Which of 11 crystals that contain selenium has a band gap of 3.559 eV, to within 0.100 eV, is determined by calculating one candidate after another with HSE06 in the unnamed code. The crystal structures were relaxed beforehand with r2SCAN. Known values of the mean atomic mass are collected for every candidate in the table below.

| candidate | mean atomic mass (u) |
|---|---|
| AlPSe2S2 (C2) | 47 |
| CdPb2TeSe2 (Immm) | 135 |
| Cd5TeSe3S (Imm2) | 96 |
| PtGeTeSe (P4/mmm) | 119 |
| MgSe (zinc blende) | 52 |
| Ga2AgAsSe2 (I-4m2) | 80 |
| Sn2Se3S (C2) | 84 |
| Zn4TeSe2S (I-42m) | 72 |
| LiAlSe2 (I-42d) | 48 |
| AlAgHg2Se4 (I-42m) | 106 |
| Pb4Te2SeS (P4/mmm) | 149 |

Earlier results for crystals that contain selenium show that those with a higher mean atomic mass mostly have a smaller band gap. This was used to guide the choice of candidates.

Starting with CdPb2TeSe2, a value of 0.221 eV is obtained. Since the value is too low, the search moves to a lower mean atomic mass. For MgSe, with 52 u, 3.628 eV is obtained. This is within the tolerance of the target, 3.559 eV, and this crystal is therefore identified as the one sought. The search ended after two runs.